The question here is which of 12 crystals of space group Pmm2 has a Young's modulus of 158.44 GPa, within 9.00 GPa. We calculate the Young's modulus one candidate at a time with PBE in CP2K.

From earlier calculations, we already know the formation energy of each candidate:

```
candidate  formation energy (eV/atom)
Si5GeSn2                       0.1190
Ta2SiGe                       −0.1978
SrHf7                          0.2797
Al3Ir                         −0.4300
PdIrSi2                       −0.4906
AlGaSbP                       −0.2922
AlGaSbAs                      −0.2769
TaNbP2                        −1.0190
GeSn2Pb                        0.1207
AlInSbAs                      −0.2129
PtIrWMo                       −0.3243
TiVGe2                        −0.2671
```

Among crystals of space group Pmm2, earlier results show that a higher formation energy mostly comes with a lower Young's modulus. This guides which candidate we try next.

Our first choice is PdIrSi2, and we get 205.09 GPa. The result exceeds the target, so a higher formation energy is needed. AlGaSbP has −0.2922 eV/atom and gives 91.83 GPa. A straight line through the two latest results crosses the target at a formation energy of about −0.4089 eV/atom. So we pick Al3Ir, with −0.4300 eV/atom, and get 114.68 GPa. One thing to write down before we move on: this search finished without a hit. The rule we searched by and the numbers so far both point to a formation energy between −0.4906 eV/atom and −0.4300 eV/atom, yet none of the candidates left untried has one in that range. Of everything we ran, Al3Ir came closest, at 114.68 GPa.